# Screening crystals of space group P3m1 for a given maximum zone-centre phonon frequency without LO shift

This entry searches 13 crystals of space group P3m1 for one with a maximum zone-centre phonon frequency without LO shift of 178.33 cm⁻¹, within 30.00 cm⁻¹. Candidates are calculated one by one with PBEsol in VASP. The table below gives the volume per atom of every candidate. These values come from earlier calculations.

| candidate | volume per atom (Å³) |
|---|---|
| B2SbN | 11.8 |
| InCuAuBi | 21.4 |
| Cd6TeS5 | 26.2 |
| AlGa2P2N | 17.2 |
| In3P2N | 21.9 |
| Al2In2AsP3 | 23.5 |
| GaBPN | 11.7 |
| BaTiS3 | 22.9 |
| MgZn3Te2Se2 | 26.2 |
| Si7Sn | 21.6 |
| Zn2AsBr | 24.9 |
| MgBeCdS3 | 20.3 |
| Cd2TeSe | 31.2 |

For crystals of space group P3m1, earlier results indicate that the maximum zone-centre phonon frequency without LO shift is mostly lower where the volume per atom is larger. The search uses this to decide which candidate to try. BaTiS3 is calculated first. It gives 406.04 cm⁻¹. Too high. Next is a crystal with a larger volume per atom, Cd6TeS5 at 26.2 Å³. Result: 295.09 cm⁻¹. A linear estimate from the last two results gives a volume per atom of about 29.7 Å³. The nearest candidate left is Cd2TeSe (31.2 Å³). Result: 175.82 cm⁻¹. This is the one that was looked for, with the target of 178.33 cm⁻¹ met.